Calculations with PET-MAD-S 1.6 in UPET 0.3.1 are used to determine the biaxial strain in the (001) plane at which MoGe2 (I4/mmm) has a strain normal to the plane of 0.40 %, to within 0.04 %. Calculations are available only at the following settings: -1, -0.5, +0.5 and +1 %.

We begin at +0.5 %, where the calculation yields −0.17 %.

The current value is too low, and the physics offers a clear guide here: a crystal that is stretched in a plane usually gets thinner across it. Following this, the search turns to −0.5 %, where the value is 0.19 %.

A linear estimate from the last two results places the target near −1.08 %. We therefore run at −1 %, the closest available setting, and obtain 0.40 %.

With the result now inside the tolerance, the search ends. It required three runs in all.